Finding the thickness of a film with (001) faces that gives BaO2 (I4/mmm) a chosen minimum direct gap

Calculations with HSE06@PBE in GPAW 26.7.0 are used to find the thickness of a film with (001) faces at which BaO2 (I4/mmm) has a minimum direct gap of 4.11 eV. A deviation of up to 0.01 eV is accepted. Before these calculations, the structures had been relaxed with r2SCAN. Only 6.8, 10.1, 13.5 and 16.9 Å are possible as settings for the runs.

Starting at 13.5 Å, the calculation gives 4.05 eV. The result is too low, but a single run does not show the direction. The next run, at 16.9 Å, gives 4.02 eV. That step moved away from the target. So the next run goes the other way, to 10.1 Å. It gives 4.11 eV. That meets the target within the tolerance, so the search finishes with three runs.